Which of 11 crystals that contain aluminium has an effective electron mass of 0.32 mₑ within 0.03 mₑ? To answer this, candidates were calculated one after another using RPBE as implemented in VASP. The crystal structures had previously been relaxed with PBE. The band gap of each candidate, as known from earlier calculations, is listed in the table below.

```json
[
  {"candidate": "Al6AsP5", "structure": "P31m", "band gap (eV)": 1.988},
  {"candidate": "Ba2TaAlO6", "structure": "Fm-3m", "band gap (eV)": 3.584},
  {"candidate": "AlGaIn2S6", "structure": "R3", "band gap (eV)": 0.786},
  {"candidate": "ScAlIn2N4", "structure": "Cm", "band gap (eV)": 1.185},
  {"candidate": "BaZrAl2O6", "structure": "R32", "band gap (eV)": 3.097},
  {"candidate": "YAlIn2N4", "structure": "Cm", "band gap (eV)": 0.735},
  {"candidate": "AlGaS3", "structure": "R3c", "band gap (eV)": 1.481},
  {"candidate": "AlInCdO4", "structure": "R3m", "band gap (eV)": 1.056},
  {"candidate": "YSc2Al2N5", "structure": "R3m", "band gap (eV)": 0.406},
  {"candidate": "AlGaInAs3", "structure": "Imm2", "band gap (eV)": 0.404},
  {"candidate": "AlInO3", "structure": "R3c", "band gap (eV)": 2.410}
]
```

For crystals that contain aluminium, earlier calculations indicate that the effective electron mass is mostly larger where the band gap is larger. This relation informed the order in which candidates were examined.

1. We began with AlGaIn2S6, obtaining an effective electron mass of 0.10 mₑ.
2. The result is under the target, so we moved to AlGaS3, a crystal with a larger band gap (1.481 eV). Its value is 0.16 mₑ.
3. From the last two results, a linear estimate gives a band gap of approximately 3.334 eV. Among the candidates not yet calculated, BaZrAl2O6 (3.097 eV) is nearest, and its value is 0.91 mₑ.
4. A linear estimate from the two most recent results places the target near a band gap of 1.826 eV. The nearest remaining candidate is Al6AsP5, with 1.988 eV, which yields 0.33 mₑ.

This is the crystal sought, identified after four runs.